Selecting from crystals of space group I-4 by formation energy

Among 13 crystals of space group I-4, the aim is a formation energy of -0.77 eV/atom within 0.10 eV/atom. Candidates are calculated one after another with r2SCAN in the unnamed plane-wave code.

Listed below is the mean nearest-neighbour distance for each candidate, as found in earlier calculations.

```
candidate   mean nearest-neighbour distance (Å)
Zr2NbVO8                                 1.9535
ZnAu2GeTe4                               2.6697
Hf2NbAlO8                                1.8890
Zn4SiGeO8                                1.7707
TlCu2BSe4                                2.2520
ZrHfTi2O8                                1.8940
MgBeGe2As4                               2.3681
Lu4GeSnTe2                               2.8024
In2CdSe4                                 2.6150
CdGe2SnP4                                2.4283
LaLuNb2S8                                2.3919
Mg2SiSnN4                                1.8822
LiPbBO4                                  1.6283
```

In earlier results for crystals of space group I-4, those with a larger mean nearest-neighbour distance were mostly the ones with a higher formation energy. This is used to pick the next candidate.

First comes LaLuNb2S8, whose formation energy comes out as -1.50 eV/atom. Since the result is too low, the next candidate has a larger mean nearest-neighbour distance. In2CdSe4, with 2.6150 Å, gives -0.74 eV/atom. Since the result falls within the tolerance of the target, this crystal is the answer and the search ends.